For WMoSe4 (single layer), the biaxial strain in its plane required to bring the minimum direct gap to 1.511 eV, within 0.020 eV, was established by a series of PBE calculations with PySCF. Prior to these calculations, all structures were relaxed at the LDA level. Runs can be performed only at the settings 0, +1.5, +3 and +4.5 %, and no intermediate values are accessible.

At +4.5 %, a value of 1.234 eV was obtained. The first run was performed at an end of the range of settings and fell short of the target. The remaining candidates therefore lay on one side only, and the calculation was repeated with +3 %, giving 1.368 eV. The target is reached at about +1.4 % according to a straight line through the last two results. At +1.5 %, the closest available setting, 1.504 eV was found. The search was completed after three runs, the setting +1.5 % giving 1.504 eV, which satisfies the target.